Among 8 crystals of space group R-3, we look for one whose elastic constant C13 is 46 GPa, to within 3 GPa. Each candidate is calculated separately with SevenNet-l3i5, using SevenNet. The following table gives the mean nearest-neighbour distance for each candidate, as obtained in earlier calculations.

<table>
<tr><th>candidate</th><th>mean nearest-neighbour distance (Å)</th></tr>
<tr><td>Sc2SnPbO6</td><td>2.12</td></tr>
<tr><td>TaAg2SbO6</td><td>2.09</td></tr>
<tr><td>AlGaO3</td><td>1.90</td></tr>
<tr><td>CoCu5Sn6</td><td>2.56</td></tr>
<tr><td>VAl3O6</td><td>1.89</td></tr>
<tr><td>La2HfPbO6</td><td>2.20</td></tr>
<tr><td>ScAlIn2O6</td><td>2.00</td></tr>
<tr><td>GaIn3O6</td><td>2.08</td></tr>
</table>

In earlier results for crystals of space group R-3, crystals whose mean nearest-neighbour distance is larger mostly have an elastic constant C13 that is lower. This gives us a reasonable order in which to try the candidates.

1. For GaIn3O6, the first crystal we calculate, the elastic constant C13 is 65 GPa.
2. Since the value is too high, the next candidate should have a larger mean nearest-neighbour distance. We take La2HfPbO6, with 2.20 Å, which gives 47 GPa.

With this, the target of 46 GPa is met, and the search among the crystals ends.